At which biaxial strain in the (0001) plane does the volume per atom of LiAlS2 (P3m1) reach 19.638 Å³, within 0.070 Å³? This was determined by WC calculations in SIESTA. The setting may take the values -3, -1.5, 0, +1.5 and +3 % and no others.

At 0 %, the initial calculation yields 19.815 Å³. So far the value is too high. It is known that stretching a crystal usually gives it more volume. The search therefore continues with -3 %, and the result is 19.074 Å³. Since the target falls between the values found at -3 % and 0 %, -1.5 % is chosen next. The result is 19.450 Å³. The search ends without a setting that satisfies the tolerance. The target, 19.638 Å³, falls between the results for the adjacent settings -1.5 % and 0 %. Of these, 0 % comes closest, giving 19.815 Å³. Interpolating linearly, the target would be reached at approximately -0.7 %.